# Pressure and the lattice parameter b of NiSi (Pnma)

Using Quantum ESPRESSO 7.5 with PBE, runs for NiSi (Pnma) at different values of pressure are made until the lattice parameter b comes within 0.0010 Å of 3.3459 Å. Available settings for the runs: 0, 2.5, 5 and 10 GPa, and no others.

Starting point 0 GPa yields 3.3546 Å.

Result too high at this point. It is known that pressure usually shortens the lattice parameters. Following that, 5 GPa was tried and gave 3.3415 Å.

A straight line through the last two runs reaches the target near 3.3 GPa. The nearest available setting is 2.5 GPa, which gives 3.3463 Å.

That is within tolerance, so the search stops here.